At which biaxial strain in the (001) plane does the strain normal to the plane of Pd2SiGe (P2_1) reach 1.607 %, within 0.300 %? This question is answered by calculations with PBEsol in VASP. Calculations can be carried out only at the following settings: -1.6, -0.8, +0.8 and +1.6 %.

A first calculation is made at +1.6 %. The result is -3.203 %. Because the current value is too low and a crystal that is stretched in a plane usually gets thinner across it, the setting is moved accordingly. The run at +0.8 % gives -1.737 %. According to a straight line through the last two points, the target lies at roughly -1.02 %. At -0.8 %, the nearest available setting, the value is 1.702 %. This agrees with the target of 1.607 % within the tolerance, which concludes the search after three runs.